This brief seeks the pressure that brings the change in volume per atom of Au3Sn (P-6m2) to -2.8 % within 0.3 %, using LDA in GPAW 26.7.0. Only the following settings can be calculated: 2.5, 5, 7.5 and 10 GPa.

At 7.5 GPa, the first result is -4.8 %. Too low, but a single run cannot show which way to go. A second run at 2.5 GPa gives -1.8 %. By a linear estimate the target lies at about 4.2 GPa. The nearest setting is 5 GPa, and it returns -3.4 %. Neither 2.5 GPa nor 5 GPa, adjacent among the available settings, lands within the tolerance of the target value, though -2.8 % lies between their results. Closest: 5 GPa, giving -3.4 %. Interpolating linearly gives roughly 4.1 GPa.